At which biaxial strain in the (001) plane does the volume per atom of Ti2Pd (I4/mmm) reach 15.44 Å³, within 0.02 Å³? PBEsol calculations in GPAW 26.7.0 answer this. Only -1.5, -0.75, 0, +0.75 and +1.5 % are available as settings for the runs.

We start at 0 % and obtain 15.56 Å³. The value so far is too high. Since stretching a crystal usually gives it more volume, the next setting is -0.75 %, which gives 15.48 Å³.

The value moved toward the target without reaching it. Going further, to -1.5 %, gives 15.43 Å³. That meets the target 15.44 Å³ within the tolerance. Search complete after three runs.